The question is this. At which strain along [0001] under uniaxial stress does the uniaxial stress of ZrHfGeN (R3m) reach 4.1 GPa, within 0.4 GPa? We answer it with calculations using PBEsol in VASP 6.6.1. Not every setting can be computed. The runs are limited to -3, -1.5, +1.5 and +3 %.

A first calculation at -3 % gives -4.4 GPa. Here the result is too low. Since more stretching needs more tensile stress, we can tell where to look rather than guess. The next run uses -1.5 %, and it yields -2.1 GPa. A linear estimate from the last two runs puts the target at about +2.5 %. The closest setting we can use is +3 %, and it gives 4.1 GPa. We are now within the tolerance, and the search is complete.